Finding a target maximum zone-centre phonon frequency without LO shift among crystals of space group Pm

Among 12 crystals of space group Pm, the question is which has a maximum zone-centre phonon frequency without LO shift of 529.91 cm⁻¹, within 10.00 cm⁻¹. To answer it, candidates are calculated in turn with MACE-MPA-0 in MACE. The following table collects the mean nearest-neighbour distance of the candidates from earlier calculations.

```
candidate    mean nearest-neighbour distance (Å)
ZrSi5N8                                   1.7592
CoNi2RuSi4                                2.3249
Fe3Pd5                                    2.6235
PdPt3Si3Ge                                2.4488
Nb3PtSi4                                  2.4820
TaPt7Si8                                  2.4480
Ti2V2CN                                   2.0190
Al4Ga4As5N3                               2.1494
Pd3PtSiGe3                                2.4908
ZnCd2HgSe4                                2.5989
TiCo2PtSi4                                2.3450
ZnBeCd2Se4                                2.4209
```

Earlier data on crystals of space group Pm show a tendency that helps here. Those with a larger mean nearest-neighbour distance mostly have a lower maximum zone-centre phonon frequency without LO shift, and the next candidate is chosen accordingly.

The search starts with Pd3PtSiGe3, which gives 308.54 cm⁻¹.

The value is too low. A smaller mean nearest-neighbour distance should help, so Al4Ga4As5N3 (2.1494 Å) is next. Its result is 533.64 cm⁻¹.

This crystal is the one that was looked for, so the search ends here.